Calculations with PBE in the unnamed code were run one candidate at a time to find which of 12 crystals of space group Amm2 that contain oxygen had a shear modulus of 18.70 GPa, within 2.00 GPa. Before the search began, we collected the formation energy of each candidate from earlier calculations, as shown in the table.

```
candidate    formation energy (eV/atom)
Rb3KNi2O4                        -1.136
TaAlPb2O6                        -2.180
MgZnCd2S2O2                      -1.169
Rb3KHg2O4                        -1.050
MgZr4ZnO10                       -3.036
Sr2HfTiO6                        -3.208
IrMoO5                           -1.286
Sr2ZrTiO6                        -3.183
Ti2Pb2SO5                        -2.069
NbAlPb2O6                        -2.095
Rb3KNiHgO4                       -1.096
Sr2NbBiO6                        -2.419
```

We used a trend seen in earlier results for crystals of space group Amm2 that contain oxygen: a higher formation energy mostly went with a lower shear modulus. The calculation for the first candidate, Ti2Pb2SO5, gave 22.30 GPa. With the result too high, we chose IrMoO5, whose formation energy of -1.286 eV/atom was higher. Its calculation gave 80.53 GPa. Against expectation from the rule of thumb, the value for IrMoO5 moved away from the target, so other factors besides formation energy played a part. The search was continued. Because the last result was too high, Rb3KHg2O4, with a higher formation energy of -1.050 eV/atom, was calculated next and gave 11.85 GPa. Drawing a straight line through the last two results gave a formation energy of about -1.074 eV/atom for the target. We chose Rb3KNiHgO4, whose formation energy of -1.096 eV/atom was nearest among those left, and obtained 12.13 GPa. Since the value was too low, the next candidate had a lower formation energy. This was MgZnCd2S2O2, with a formation energy of -1.169 eV/atom, and it gave 18.19 GPa. With 18.19 GPa, MgZnCd2S2O2 met the target, and the search ended after five runs.